We wish to determine the strain along [001] under uniaxial stress for which Cu2HgSiTeSeS2 (Cm) has a mean nearest-neighbour distance of 2.3196 Å, allowing a tolerance of 0.0004 Å. Each trial is a calculation with PBEsol, carried out in the unnamed plane-wave code. The admissible settings for a run are 0, +1, +2 and +3 %. No other values can be treated.

The calculation at +1 %, our starting point, gives 2.3143 Å.

We know from physics that stretching a crystal usually moves its atoms apart. With the present value too low, the appropriate next setting is +2 %, and the calculation there gives 2.3172 Å.

From a linear estimate based on the last two runs, the target should be reached at about +2.8 %. The run at +3 %, the nearest possible setting, gives 2.3198 Å.

This value is close enough to 2.3196 Å, and the search is complete after three runs.